I wanted to find which of 12 crystals of four elements has a formation energy of -0.9649 eV/atom, within 0.1000 eV/atom, calculating the formation energy for one candidate at a time with PBEsol in VASP 6.6.1. The table below lists the mean atomic mass of each candidate, which was already known.

```
candidate     structure  mean atomic mass (u)
Sr2ScVO6           I4/m                  36.7
TaNb3As2P2           Cm                  83.9
Ba3Ge2B6O16         P-1                  32.5
In2Ag2Au3Si3         Pm                 112.1
MgZn2CuO4            Cm                  35.3
MgZnTeSe             Cc                  74.1
Ca3MgOF6         Pmn2_1                  25.0
CdHg3Te2Se2          Pm                 140.9
Ca8Bi3PO2          Amm2                  72.2
Al6CoCu4Ru         P2/m                  48.0
K2HgSnTe4         I-42m                 113.5
Cd3Au9SnPb2          R3                 176.2
```

Among crystals of four elements, earlier results indicate that a higher mean atomic mass usually comes with a higher formation energy. This tells me which candidate to try.

My first calculation was for In2Ag2Au3Si3. It gave 0.0840 eV/atom.

The result is above the target. Next came Ca8Bi3PO2, with a lower mean atomic mass of 72.2 u, which gave -1.6093 eV/atom.

By a linear estimate from the last two results, the target corresponds to a mean atomic mass near 87.4 u. The closest candidate left is TaNb3As2P2, at 83.9 u. It gave -0.8952 eV/atom.

That matches the target of -0.9649 eV/atom within the tolerance, so this is the crystal I was after.